Searching crystals with the Heusler structure for a given maximum atomic spin moment

There are 9 candidates, all crystals with the Heusler structure. The goal is a maximum atomic spin moment of 3.62 μB, with a tolerance of 0.08 μB. Calculations use LDA in FLEUR MaX-R8.1, one crystal at a time. Before these calculations, each structure was relaxed with PBE.

The density of states near the Fermi level of every candidate is known from earlier calculations. It is listed below.

| candidate | DOS within 0.2 eV of the Fermi level (states/eV per atom) |
|---|---|
| NbMn2Al | 0.85 |
| Mn2FeSi | 0.93 |
| FeCoNi2 | 1.91 |
| Zn2FeSi | 1.05 |
| MnCd2Rh | 0.64 |
| NbMnRu2 | 0.79 |
| MnPd2Sb | 0.46 |
| TiMnCo2 | 0.55 |
| MnNi2Sb | 0.60 |

Among crystals with the Heusler structure, a higher density of states near the Fermi level mostly goes with a smaller maximum atomic spin moment. Earlier results show this. The choice of candidate follows it.

The first candidate is NbMnRu2. Its maximum atomic spin moment comes out at 3.30 μB. This undershoots. The search turns to MnCd2Rh, whose density of states near the Fermi level is lower at 0.64 states/eV per atom. The result is 3.65 μB. This is the crystal sought. The search ends.